The aim here is to find the pressure at which NiSi2 (fluorite) attains a product of resistivity and mean free path of 12.590 ×10⁻¹⁶ Ω m², to within 0.030 ×10⁻¹⁶ Ω m². The answer comes from calculations with PBE, run in VASP. Calculations are available only at the following settings: 0, 4, 8, 12 and 16 GPa.

At 12 GPa, the starting point, the calculation returns 12.933 ×10⁻¹⁶ Ω m².

This is too high, and a single run does not show which way to go, so a second run is made at 16 GPa. It gives 12.960 ×10⁻¹⁶ Ω m².

The last step went the wrong way, so the next run is at 8 GPa, on the other side. It gives 12.911 ×10⁻¹⁶ Ω m².

Direction correct, distance too short: the next run goes on to 4 GPa and gives 12.609 ×10⁻¹⁶ Ω m².

The result falls within the tolerance, which concludes the search.